For Sr2ScTaO6 (C2/c), we search for the biaxial strain in the (001) plane at which the density equals 6.326 g/cm³ within 0.006 g/cm³. All runs use r2SCAN+D3(BJ) in the unnamed code. Runs are possible at 0, +0.5, +1 and +1.5 %, and at no other setting.

The search begins at 0 %, which gives 6.359 g/cm³. We know that stretching a crystal usually lowers its density. With the current value too high, this points to +1 %, which yields 6.284 g/cm³. A linear estimate puts the target at about +0.44 %. The closest available setting is +0.5 %, which yields 6.326 g/cm³. We accept this result, since it falls within the tolerance around the target 6.326 g/cm³. The search ends after three runs.